Which of 12 point defects in crystals that contain calcium reaches a change in volume per atom of 1.043 %, within 0.100 %? PBE calculations in CP2K test one candidate at a time.

Earlier calculations give the distance to the site's neighbours of each candidate:

| candidate | crystal structure | defect | mean distance to neighbours (Å) |
|---|---|---|---|
| Ca3SbAs | Pmm2 | 5.56% La, −1% biaxial strain in the (001) plane | 3.34 |
| CaSnO3 | cubic perovskite | Sr-doped, cell of 40 atoms | 2.92 |
| SrCaCu2O4 | I4/mmm | 25% Au | 2.07 |
| CaFe2As2 | I4/mmm | 25% Ru | 2.41 |
| CsCaYTe3 | Cmcm | Bi-doped, cell of 36 atoms | 3.25 |
| Ca4P2O | Fmmm | F-doped, +1.5% biaxial strain in the (110) plane, cell of 35 atoms | 2.31 |
| CaCdPCl | Pmm2 | 12.5% S | 2.67 |
| CaPd2Ge2 | I4/mmm | 10% Ga | 2.55 |
| CaF2 | I4/mmm | Lu-doped, +1% biaxial strain in the (001) plane, cell of 24 atoms | 2.29 |
| SrCaH4 | P4/mmm | 12.5% O | 2.66 |
| CaAl2 | cubic Laves | Ga-doped, cell of 24 atoms | 2.85 |
| Ca2LiMg | Heusler | Cu-doped, cell of 32 atoms | 3.29 |

The choice is guided by earlier results for point defects in crystals that contain calcium: a larger distance to the site's neighbours has mostly come with a smaller change in volume per atom.

The search starts with Sr-doped CaSnO3, which gives 0.455 %.

The result is too low. Next comes Ga-doped CaAl2, whose distance to the site's neighbours is smaller (2.85 Å). It gives -0.141 %.

Ga-doped CaAl2 breaks the rule of thumb and moves away from the target. Since distance to the site's neighbours is not all that counts, the search goes on. Since the result falls short of the target, the next candidate is chosen with a smaller distance to the site's neighbours. This is CaPd2Ge2 with 10% Ga, with a distance to the site's neighbours of 2.55 Å, and its calculation yields -0.035 %.

To go up, the next choice is Lu-doped CaF2, whose distance to the site's neighbours of 2.29 Å is smaller. It gives 0.985 %.

This crystal fits the target, so the search stops here.